To find which of 10 crystals of two elements reaches a band gap of 4.112 eV within 0.100 eV, candidates are calculated in turn with PBE+D2 in Quantum ESPRESSO 7.5. The crystal structures used here had been relaxed beforehand with r2SCAN. For all candidates, the mean atomic mass is known in advance, as shown below.

| candidate | structure | mean atomic mass (u) |
|---|---|---|
| InF3 | R-3c | 43 |
| SiGe | zinc blende | 50 |
| Nb2O5 | I4/mmm | 38 |
| ZrO2 | P4_2/nmc | 41 |
| Nb2O5 | Pmmn | 38 |
| Nb2O5 | P2/m | 38 |
| AgCl | Cmcm | 72 |
| AlN | wurtzite | 20 |
| ScF3 | R-3c | 25 |
| AgCl | CsCl type | 72 |

Previous work on crystals of two elements indicates that a higher mean atomic mass usually accompanies a smaller band gap. This relation helps decide which candidate to try next. Starting with AgCl (Cmcm), we obtain 0.451 eV. The result lies below the target, so the next choice is ZrO2, with a lower mean atomic mass of 41 u. This gives 4.052 eV. The result falls within the tolerance, so this crystal is the one sought, found after two runs.